Searching crystals that contain magnesium for a target formation energy

We search 9 crystals that contain magnesium for a formation energy of -2.53 eV/atom, allowing 0.09 eV/atom. One candidate at a time is calculated with PBEsol in VASP 6.6.1.

Before the search, the mean nearest-neighbour distance of each candidate is known from previous calculations, as listed below.

| candidate | structure | mean nearest-neighbour distance (Å) |
|---|---|---|
| Mg2SeS | P6_3mc | 2.48 |
| Mg2AgPt | P4/mmm | 2.75 |
| MgZnSe2 | R3m | 2.47 |
| Mg3Au8Pd | P-4m2 | 2.77 |
| Mg5ZnO6 | Cmmm | 2.10 |
| MgHg3Te4 | P-43m | 2.81 |
| BaMgZrHfO6 | Pmmm | 2.22 |
| Mg14AlSb | P-6m2 | 3.09 |
| MgZnO2 | Ima2 | 1.97 |

Earlier results for crystals that contain magnesium show that those with a larger mean nearest-neighbour distance mostly have a higher formation energy. This guides the choice of the next candidate.

1. We start with Mg2AgPt and obtain -0.53 eV/atom.
2. Above the target: the next choice is Mg5ZnO6, with a smaller mean nearest-neighbour distance of 2.10 Å, giving -2.59 eV/atom.

This crystal is the one sought, and the search ends.